Goal: the pressure at which HfTiS4 (P-4m2) has a change in volume per atom of -12.26 %, within 0.40 %. Calculations with PBE in Quantum ESPRESSO. Choice of setting is restricted to 4, 8, 12 and 16 GPa.

Beginning at 4 GPa: -3.99 %. Value too high at the extreme setting of the first run. That leaves settings on one side only. Next: 12 GPa, giving -9.92 %.

A straight line through the last two results points to about 15.2 GPa. 16 GPa is the nearest setting and gives -12.29 %. That meets the target of -12.26 % within tolerance after three runs. Search complete.